**Control of the lattice parameter a of AlAsO3 (R3m) through the pressure**

Calculations with SevenNet 0.13.0 at the SevenNet-l3i5+D3(BJ) level were used to find the pressure for which the lattice parameter a of AlAsO3 (R3m) lies within 0.003 Å of 5.289 Å. I could run the calculations only at the following settings: 0, 1.5, 3, 4.5 and 6 GPa.

The starting point was 0 GPa, where the value came out as 5.322 Å. It is known that pressure usually shortens the lattice parameters. Because the current value was too high, this pointed to 3 GPa as the next setting, and the run there gave 5.289 Å. With this value inside the tolerance, I ended the search, having made two runs.